**A search over crystals that contain lanthanum for a given minimum direct gap**

We search 13 crystals that contain lanthanum for one whose minimum direct gap equals 2.56 eV within 0.10 eV. Each candidate requires a calculation with mBEEF, carried out in VASP. The table below lists the candidates together with their mean atomic mass, which is already known.

```
candidate         structure  mean atomic mass (u)
LaVO4              I4_1/amd                  42.3
LaYSe3                 Pnma                  92.9
LaLuSe3                Pnma                 110.2
LaYIn2O6             P4/mmm                  55.3
LaSO                   Cmce                  62.3
LaYSc2O6             P4/mmm                  41.4
La2O3                 P-3m1                  65.2
LaScSe3                Pnma                  84.2
LaYAl2O6             P4/mmm                  37.8
LaGaO3     cubic perovskite                  51.3
La2MgHfO6                R3                  57.7
LaLu2YO6             P4/mmm                  67.4
LaInSe3                Pnma                  98.1
```

In earlier results for crystals that contain lanthanum, the mean atomic mass and the minimum direct gap mostly move in opposite directions: a higher mean atomic mass goes with a smaller minimum direct gap. This is used to select the next candidate.

We begin with LaLuSe3, which gives 2.27 eV. Too low. We move to a lower mean atomic mass and take LaInSe3, whose mean atomic mass is 98.1 u. The result is 1.32 eV. This departs from the rule of thumb: LaInSe3 lies further from the target. The mean atomic mass is thus not the only factor, and the search proceeds. Since the value lies below the target, LaLu2YO6 follows, with its lower mean atomic mass of 67.4 u. It yields 1.64 eV. The result falls short of the target. The next candidate therefore has a lower mean atomic mass: LaGaO3 (51.3 u), which gives 4.25 eV. A straight line through the last two results puts the target at a mean atomic mass of about 61.7 u. Of the remaining candidates, LaSO comes nearest (62.3 u), and it gives 2.56 eV. This crystal is therefore the one that was sought, and the search ends here.